The aim is to establish, by rev-vdW-DF2 calculations in CP2K 2026.2, the pressure at which the lattice parameter c of W4TeSe4S3 (P3m1) equals 25.94 Å to within 0.03 Å. Only the settings 0, 0.5, 1, 1.5 and 2 GPa are available for calculation.

The first run, at 1.5 GPa, gives 25.62 Å. It is known that pressure usually shortens the lattice parameters. As the present value is too low, the next run uses 1 GPa, which returns 25.78 Å. On a linear estimate the target lies at roughly 0.50 GPa, so the next run was at 0.5 GPa. It gives 25.96 Å. That lies within tolerance, and no further runs are needed.